The task is to determine the biaxial strain in the (100) plane that brings the density of CdZnS2 (Ima2) to 4.73 g/cm³ within 0.02 g/cm³. All runs use Stillinger-Weber in LAMMPS. Runs are available only at the following settings: -4.5, -3, -1.5 and 0 %.

The first run, at 0 %, gives 4.53 g/cm³. Status: too low. Because stretching a crystal usually lowers its density, the search moves to -3 %, which yields 4.70 g/cm³. Continuing in the same direction, the run at -4.5 % gives 4.79 g/cm³. The results for the adjacent settings -4.5 % and -3 % enclose 4.73 g/cm³, yet each lies outside the tolerance. The closest result belongs to -3 % and amounts to 4.70 g/cm³. Joining the two results by a straight line gives an estimate of about -3.5 % for the target.